### Which of the crystals of space group Pm-3m that contain tellurium has the wanted linear thermal expansion coefficient at 300 K

The task is to find, among 8 crystals of space group Pm-3m that contain tellurium, a crystal whose linear thermal expansion coefficient at 300 K is 18.47 ×10⁻⁶/K within 0.20 ×10⁻⁶/K. Calculations with PET-OMAD-S in UPET treat one candidate after another.

The table lists the formation energy of every candidate, taken from earlier calculations.

```
candidate  formation energy (eV/atom)
SrCa3Te4                      -1.6669
Ca3PbTe4                      -1.3312
La4P3Te                       -1.3901
Sr4Te3Se                      -1.7997
Ba4TeS3                       -1.9521
CaPb3Te4                      -0.6865
Sr3CaTe4                      -1.7090
K8Te3Se                       -1.0182
```

Within crystals of space group Pm-3m that contain tellurium, earlier results link a higher formation energy to a larger linear thermal expansion coefficient at 300 K in most cases. This points the search to the next candidate.

The calculation for La4P3Te, the first candidate, gives 9.63 ×10⁻⁶/K.

To raise the result, we choose CaPb3Te4, whose formation energy of -0.6865 eV/atom is higher. The calculation gives 21.08 ×10⁻⁶/K.

The last value is too high. A lower formation energy points to K8Te3Se, at -1.0182 eV/atom, which gives 26.24 ×10⁻⁶/K.

The calculation for K8Te3Se moved away from the target. The formation energy is therefore not the only guide, but the search goes on. Since the value exceeds the target, Ca3PbTe4 follows, with a lower formation energy of -1.3312 eV/atom. It yields 18.46 ×10⁻⁶/K.

Its value matches the target of 18.47 ×10⁻⁶/K within the tolerance, so this is the crystal the search looked for.